### Finding the shear strain between [001] and [110] that gives MgO (rock salt) a chosen band gap

Suppose we need the band gap of MgO (rock salt) to be 4.58 eV, within 0.01 eV. We find the shear strain between [001] and [110] that achieves this by calculating with AM05 in VASP at one setting after another. The available settings are 0, +1.5, +3 and +4.5 %. Any answer therefore has to be one of these values.

Our first calculation is at 0 %. The result is 4.70 eV.

We started at the edge of the range of settings. That result was too high, which left only the settings on one side as candidates. Of these, +3 % came next, with a result of 4.58 eV. That is close enough to the target of 4.58 eV, and no further runs were needed. In total the search took two runs.